## Selecting among crystals of two elements by density

This search covered 12 crystals of two elements and sought a density of 15.39 g/cm³, within 0.20 g/cm³. Each candidate was calculated individually with PW91 using VASP 6.6.1.

The mean atomic mass, already known for every candidate, is listed in the following table.

| candidate | structure | mean atomic mass (u) |
|---|---|---|
| GaAs | zinc blende | 72.3 |
| ScS | rock salt | 38.5 |
| CoO | WC type | 37.5 |
| CuPt | P4/nmm | 129.3 |
| SiO2 | P6_422 | 20.0 |
| GaAs | wurtzite | 72.3 |
| TiSi2 | Fddd | 34.7 |
| Ag2O | Pn-3m | 77.2 |
| GaP | zinc blende | 50.3 |
| Eu2O3 | P-3m1 | 70.4 |
| ZnS | zinc blende | 48.7 |
| InAs | zinc blende | 94.9 |

Earlier results for crystals of two elements showed that those with a higher mean atomic mass mostly had a higher density. This trend guided the choice of candidates.

The first candidate was GaP, with a calculated density of 4.01 g/cm³. Since the value fell short of the target, the next candidate was chosen with a higher mean atomic mass. The calculation for CuPt (129.3 u) yielded 15.40 g/cm³. This crystal was therefore identified as the one sought, and the search ended after two runs.